I need the strain along [010] under uniaxial stress at which NaSbO3 (Cmcm) has a uniaxial stress of -5.59 GPa, with a tolerance of 0.50 GPa. To find it I ran PBEsol calculations in VASP 6.6.1 at several settings. For this check, calculations are possible at -2, -1, +1 and +2 % only, and I cannot add intermediate settings.

At +1 % the result is 2.58 GPa. It is known that more stretching needs more tensile stress. The value I have is too high, so I stepped to -1 % on the appropriate side and obtained -2.80 GPa. A linear estimate from the last two points puts the target near -2.0 %. I ran the closest setting, -2 %, and got -5.74 GPa. That is within tolerance, so I stopped there.